Which of 14 crystals of space group C2 has a mean nearest-neighbour distance of 1.852 Å, within 0.040 Å? The mean nearest-neighbour distance is calculated for one candidate at a time, with PBEsol in Quantum ESPRESSO. The table below lists the candidates together with their mean atomic mass, which is already known.

| candidate | mean atomic mass (u) |
|---|---|
| Os2N3F3 | 59.93 |
| SiO2 | 20.03 |
| Si6Ge5C | 45.31 |
| MgGePb2N4 | 70.92 |
| Na4IrRuO6 | 40.10 |
| Ta2W2MoN5 | 89.56 |
| Ti2GeO6 | 29.37 |
| YAl2Ga2InN6 | 40.10 |
| CdHg2Se3 | 125.08 |
| ZrHfTi2Si6Ge2 | 56.60 |
| ZnAlInTe2S2 | 75.21 |
| Ti2SiO6 | 24.42 |
| Ti2SnO6 | 34.49 |
| Ti2CO6 | 22.64 |

In earlier results for crystals of space group C2, the mean atomic mass and the mean nearest-neighbour distance mostly rise together: a higher mean atomic mass goes with a larger mean nearest-neighbour distance. This is used to select the next candidate. Starting with CdHg2Se3, the mean nearest-neighbour distance is found to be 2.539 Å. Since the value lies above the target, Os2N3F3 follows, with its lower mean atomic mass of 59.93 u. It yields 1.870 Å. The result falls within the tolerance, and the search among the crystals stops here after two runs.